## Biaxial strain in the (0001) plane as a means to set the mean nearest-neighbour distance of TiTa2V5C4 (P3m1)

The aim here is to find the biaxial strain in the (0001) plane that gives TiTa2V5C4 (P3m1) a mean nearest-neighbour distance of 2.0350 Å, within 0.0020 Å. All runs use MACE-MPA-0, in MACE. Values can be obtained at -4.5, -3, -1.5 and 0 %, but not in between.

The first run, at 0 %, gives 2.0671 Å. The result so far is too high. Since stretching a crystal usually moves its atoms apart, the next setting is −1.5 %. It gives 2.0565 Å. A straight line through the last two runs reaches the target at about −4.5 %. The nearest setting available is −4.5 %. It gives 2.0353 Å. That is within the tolerance, so no further run is needed.